### Screening crystals of space group Pnma that contain phosphorus by density

This search asks which of 13 crystals of space group Pnma that contain phosphorus has a density of 5.53 g/cm³ to within 0.20 g/cm³. Candidates are calculated one by one with PET-OMat-S, using UPET.

We already know the mean atomic mass of all candidates. It is listed here.

| candidate | mean atomic mass (u) |
|---|---|
| AlPO4 | 20.33 |
| Rh2P | 78.93 |
| CrP | 41.48 |
| CuPSe | 57.83 |
| InPO4 | 34.96 |
| LiNiPO4 | 22.94 |
| GaPO4 | 27.45 |
| MgCuP | 39.61 |
| ScNiP | 44.87 |
| MnP | 42.96 |
| Ni2P | 49.45 |
| WP | 107.41 |
| CoP | 44.95 |

The choice is guided by a trend seen in earlier results for crystals of space group Pnma that contain phosphorus: a higher mean atomic mass mostly means a higher density.

First we calculate WP and obtain 12.16 g/cm³.

The result is above the target. Next is CoP, with a lower mean atomic mass of 44.95 u, which gives 6.51 g/cm³.

Linear estimation from the last two results points to a mean atomic mass of about 34.12 u. Next is InPO4, closest at 34.96 u, giving 4.49 g/cm³.

A straight line through the last two results puts the target at a mean atomic mass of about 40.10 u. Of the crystals left, MgCuP comes nearest, at 39.61 u, and gives 4.40 g/cm³.

With MgCuP, we moved away from the target, which the rule of thumb did not predict. The mean atomic mass alone does not decide the outcome. The search continues. Since the value is too low, we move to MnP, which has a higher mean atomic mass (42.96 u). The result is 5.90 g/cm³.

This is too high, so we go to a crystal with a lower mean atomic mass: CrP, whose mean atomic mass is 41.48 u. It gives 5.65 g/cm³.

This crystal is the one we were looking for.